### The formation energy of crystals of space group P-1 and the choice of one crystal to match a target

The target was a formation energy of 0.2636 eV/atom, with a tolerance of 0.0200 eV/atom, and the candidates were 10 crystals of space group P-1. Each run used HSE06+D3(BJ) in the unnamed code and covered a single candidate.

Before the search, we gathered the volume per atom of each candidate from earlier calculations:

| candidate | volume per atom (Å³) |
|---|---|
| TeH2C6S2I2 | 19.1 |
| HgH4C3I2N | 17.2 |
| H2C6S2I2O | 16.6 |
| H3C4S2NO | 12.3 |
| C4S3Br4 | 22.6 |
| C4S3Cl4 | 20.8 |
| C4S3F4 | 16.5 |
| H3Se2C4NO | 13.0 |
| H2SeC6S2I2 | 17.0 |
| SnAs2H22C16Br6F2 | 13.5 |

Among crystals of space group P-1, earlier results showed that the formation energy was mostly higher where the volume per atom was larger. The search followed this trend.

The search started with H3C4S2NO. Its formation energy was -0.1790 eV/atom. Since the value was below the target, the search moved to a larger volume per atom with TeH2C6S2I2, at 19.1 Å³, which gave 0.2516 eV/atom. With the value inside the tolerance around the target of 0.2636 eV/atom, this crystal was the answer, found after two runs.